## Finding a crystal of the desired maximum zone-centre phonon frequency without LO shift among crystals of space group Cm

Among 10 crystals of space group Cm, one was sought whose maximum zone-centre phonon frequency without LO shift came to 351.0 cm⁻¹, to within 30.0 cm⁻¹. The candidates were calculated one by one with PBEsol, using the unnamed code.

The bulk modulus of each candidate was known from earlier calculations and is listed in the following table.

| candidate | bulk modulus (GPa) |
|---|---|
| Sc2AlIn2N5 | 200 |
| Sc3GaP4 | 69 |
| GaSb3P4 | 38 |
| HgCdSe2 | 52 |
| Y2ScBN4 | 83 |
| TaNbSb2 | 144 |
| AlGa5As2P4 | 80 |
| Ga3Sn | 53 |
| Li2MgSiSe3S | 39 |
| NbIn2SbO8 | 153 |

Previous results had indicated that, among crystals of space group Cm, a higher bulk modulus usually meant a higher maximum zone-centre phonon frequency without LO shift, and candidates were chosen with this in view.

The first candidate was HgCdSe2, whose maximum zone-centre phonon frequency without LO shift came out at 181.3 cm⁻¹. Too low a value led to Sc3GaP4, whose bulk modulus of 69 GPa was higher. The calculation gave 343.7 cm⁻¹. This result met the target of 351.0 cm⁻¹ within the tolerance, so the crystal sought had been identified after two runs.